### Screening crystals that contain bismuth for a target minimum direct gap

Which of 13 crystals that contain bismuth has a minimum direct gap of 4.388 eV, to within 0.100 eV? To answer this, the minimum direct gap is calculated for one candidate at a time, with PBE0@PBE in GPAW. All structures had first been relaxed with LDA, and the calculations were then done on them.

For each candidate we already know the mean atomic mass, as listed below.

```
candidate            mean atomic mass (u)
NbPb2BiO6 (Pmm2)                       81
TaPb2BiO6 (I4/m)                       90
Ba6Na2BiSbO12 (R-3)                    63
CdBiClO2 (Cmcm)                        78
SnPbBi2O6 (R3)                         84
Ba6Na2BiAsO12 (R-3)                    61
Ba6Na2TaBiO12 (R-3)                    66
Tl2SnBiAsS6 (P3)                       91
Lu2GaBiO6 (P-6m2)                      72
Sr2TaBiO6 (I4/m)                       66
Li2Bi2Se3S (Imm2)                      88
SrBiClO2 (Cmcm)                        73
BaBiClO2 (Cmcm)                        83
```

Earlier results for crystals that contain bismuth show that those with a higher mean atomic mass mostly have a smaller minimum direct gap. This guides the choice of the next candidate.

The search begins with NbPb2BiO6, for which the calculation gives 3.193 eV. That is too low, so the next candidate is a crystal with a lower mean atomic mass: Lu2GaBiO6, whose mean atomic mass is 72 u. It gives 4.452 eV. This is the crystal that was sought, so the search stops after two runs.